The aim of this search is the thickness of a film with (10-10) faces that brings the ionisation energy of AlAs (wurtzite) to 5.182 eV within 0.004 eV. All runs use revPBE in SIESTA 5.4.2. I did not relax the structures in this step. They come from an earlier relaxation with PBEsol. I have set up calculations at 6.9, 10.4, 13.9 and 17.4 Å only. Settings between these values are not possible.

I started at 6.9 Å, which gives 5.234 eV.

Since the first value, taken at one end of the available settings, was too high, the remaining candidates all lie on a single side. Next comes 10.4 Å, and it gives 5.180 eV.

The run at 10.4 Å gives 5.180 eV, which meets the target. I needed two runs.